This section determines the biaxial strain in the (001) plane at which BaSrZr2O6 (Cmcm) has a density of 5.758 g/cm³, within 0.010 g/cm³, using PBE in Quantum ESPRESSO. Calculations can only be run at -1.6, -0.8, 0, +0.8 and +1.6 %.

The first run, at 0 %, gives 5.698 g/cm³. It is known that stretching a crystal usually lowers its density. As the current value is too low, the next setting is -1.6 %, and it gives 5.815 g/cm³. According to a straight line through the last two runs, about -0.82 % should meet the target. The run at -0.8 %, the closest setting, gives 5.758 g/cm³. Since the result falls within the tolerance of the target, the search ends.